**Maximum zone-centre phonon frequency without LO shift as a criterion for choosing among crystals that contain oxygen**

This entry searches 13 crystals that contain oxygen for a maximum zone-centre phonon frequency without LO shift of 738 cm⁻¹, allowing a deviation of 20 cm⁻¹. Each candidate is calculated separately with SevenNet-l3i5 in SevenNet. Earlier calculations provide the mean nearest-neighbour distance for every candidate. These values are given in the following table.

\begin{tabular}{lr}
\hline
candidate & mean nearest-neighbour distance (Å) \\
\hline
ZnO (wurtzite) & 2.0034 \\
La2TiFeO6 (P4/mmm) & 2.1112 \\
Hf2SiSnO8 (I-4m2) & 1.8564 \\
Mg4ZnO5 (R-3m) & 2.1270 \\
HfNiO3 (R-3) & 2.0359 \\
Ba2ClOF (Cmme) & 2.7353 \\
LuScAlBiO6 (R3) & 2.0411 \\
KTa3O8 (Pmmn) & 1.9477 \\
YAl2BiO6 (I-42m) & 2.0082 \\
KScAg4O4 (I-4m2) & 2.1090 \\
NbAlPb2O6 (Pmm2) & 2.0456 \\
TaMoSb2O8 (I-4) & 1.9772 \\
CaSc2ZrO6 (I-42m) & 2.1323 \\
\hline
\end{tabular}

Within crystals that contain oxygen, earlier calculations show that a lower maximum zone-centre phonon frequency without LO shift mostly accompanies a larger mean nearest-neighbour distance. Candidates are chosen with this in mind.

The search begins with LuScAlBiO6. Its maximum zone-centre phonon frequency without LO shift is calculated to be 653 cm⁻¹.

A smaller mean nearest-neighbour distance is called for, as the last value was too low. For KTa3O8, with a mean nearest-neighbour distance of 1.9477 Å, the calculation gives 973 cm⁻¹.

According to a linear estimate, a mean nearest-neighbour distance of approximately 2.0163 Å should meet the target. The nearest of the remaining crystals is YAl2BiO6, whose mean nearest-neighbour distance is 2.0082 Å, and the calculation gives 732 cm⁻¹.

This value agrees with the target of 738 cm⁻¹ within the tolerance, so this crystal is the one sought.